The aim is to find the thickness of a film with (110) faces at which the band gap of CuInS2 (I-42d) reaches 0.66 eV, within 0.03 eV. This is determined by calculations with PBE in Quantum ESPRESSO. No settings other than 3.9, 5.9, 7.9 and 9.9 Å are accessible to calculation.

The search begins at 5.9 Å, where the result is 0.90 eV. With the value too high and the trend unknown, the next run is placed at 3.9 Å, giving 1.36 eV.

The previous step took the value away from the target. On the other side, at 9.9 Å, the result is 0.58 eV. The results at 5.9 Å and 9.9 Å bracket the target. The intermediate setting 7.9 Å gives 0.65 eV. This satisfies the tolerance. In total the search comprised four runs.